The question for AlCuO2 (R-3m) is which share of Al replaced by In gives a bulk modulus of 183.6 GPa within 2.0 GPa. Runs with PBEsol in VASP 6.6.1 settle it. Calculations can be done at 0, 33.3, 66.7 and 100 % only, which sets the resolution of the answer.

Starting from 100 %, the calculation returns 134.4 GPa. Run one was made at the edge of the available settings. Its value was too low, which leaves settings on one side only. Setting 66.7 % comes next and gives 149.2 GPa.

The last step went the right way but not far enough, so we continue to 33.3 %. It gives 163.5 GPa. Right direction, not far enough: we move on to 0 % and obtain 182.3 GPa. The result is close enough to 183.6 GPa, and no further runs are needed.